# Search among crystals that contain phosphorus for a crystal with a specified effective electron mass

From 10 crystals that contain phosphorus, a crystal with an effective electron mass of 0.235 mₑ, within 0.020 mₑ, was sought. Each candidate was calculated individually with PBEsol in Quantum ESPRESSO.

For each candidate, the band gap was already available from earlier calculations and is listed here.

| candidate | band gap (eV) |
|---|---|
| LiZnP (half-Heusler) | 1.144 |
| AlGa3In2P6 (P3m1) | 0.774 |
| AlGa2As2P (I-4m2) | 1.259 |
| AlIn3As2P2 (Fmm2) | 0.567 |
| CsPH2O4 (P2_1/m) | 5.332 |
| Al2In6AsP7 (P3m1) | 0.921 |
| Na4HgP2 (R-3m) | 0.922 |
| Ca2PH (P3m1) | 1.484 |
| Ga3AsP2 (P3m1) | 1.180 |
| AlGa2SbP2 (Cm) | 0.737 |

Earlier results for crystals that contain phosphorus had shown a tendency for those with a larger band gap to have a larger effective electron mass as well, and the search made use of this.

1. A first calculation for Al2In6AsP7 yielded an effective electron mass of 0.083 mₑ.
2. The result was too low, so a crystal with a larger band gap was chosen next: Ca2PH, with a band gap of 1.484 eV. It gave 1.155 mₑ.
3. According to a linear estimate, the target corresponded to a band gap of about 1.001 eV. The next candidate was Na4HgP2 (0.922 eV), which gave 0.221 mₑ.

With this result, the crystal that was looked for had been found.